Matching a target density within a set of crystals that contain sulfur

12 crystals that contain sulfur are candidates. Goal: density 3.83 g/cm³ within 0.10 g/cm³. The density of each is computed in turn with PET-MAD-S 1.6 in UPET.

Candidates, with mean atomic mass as already known:

```
candidate	mean atomic mass (u)
SnSb2Te2S2 (I-4m2)	97
K2S (antifluorite)	37
In2CS (R3m)	68
Ge4Sn2Te4SeS (Pm)	96
CaZnSeS (R3m)	54
ScSbTe2S (Cm)	91
Cu2HgPbS4 (I-42m)	83
Ag5PS4Cl2 (Amm2)	64
LiVS3 (R3c)	31
CuInS2 (P-4m2)	61
Y2S3 (P-3m1)	55
ZrZnTl2S4 (C2/m)	87
```

For crystals that contain sulfur, earlier results indicate that mean atomic masses and densities mostly rise together. Candidates are chosen accordingly.

Cu2HgPbS4 is calculated first: 6.20 g/cm³. Above target. K2S, whose mean atomic mass is lower at 37 u, gives 1.82 g/cm³. The value is too low. Ag5PS4Cl2, with a higher mean atomic mass of 64 u, comes next and gives 4.94 g/cm³. A straight line through the last two results puts the target at a mean atomic mass of about 54 u. Nearest among those left: CaZnSeS (54 u), giving 3.35 g/cm³. By a linear estimate from the last two results, the target lies at about 57 u in mean atomic mass. Next is Y2S3 (55 u): 3.86 g/cm³. This crystal satisfies the search for 3.83 g/cm³. Total: five runs.